We seek the pressure at which the volume per atom of SnTeSe (P6_3mc) equals 27.81 Å³ to within 0.04 Å³. The calculations use vdW-DF-C09 as implemented in SIESTA. Runs are limited to 0, 0.5, 1 and 1.5 GPa, and no intermediate settings are available.

A first calculation is made at 1.5 GPa and gives 27.54 Å³. So far the value is too low. It is known that pressure lowers the volume per atom. The search therefore moves to 0.5 GPa, which gives 28.05 Å³. Drawing a straight line through the two most recent points gives about 0.97 GPa for the target. The closest setting we can use is 1 GPa, and it yields 27.80 Å³. The target value is thus reached within the tolerance, and the search ends at this point.

All runs mentioned in this section appear in the table that follows, arranged in the order of their execution.

| pressure (GPa) | volume per atom (Å³) |
|---|---|
| 1.5 | 27.54 |
| 0.5 | 28.05 |
| 1 | 27.80 |